The biaxial strain in the (001) plane is varied until the minimum direct gap of NaLiO (P4/nmm) lies within 0.01 eV of 6.30 eV. The minimum direct gap is obtained with mBJ in VASP. The structures were not relaxed with the method used here but with PBEsol. Only the settings -2.4, -1.6, -0.8 and 0 % are available for calculation.

At 0 %, the first run yields 6.24 eV.

At the starting setting, which lies at one end of the range, the value came out too low. All remaining candidates lie on one side of this setting. Of these, -0.8 % was run next. Its result is 6.30 eV. This result matches the target of 6.30 eV within the tolerance. The search ends here, after two runs.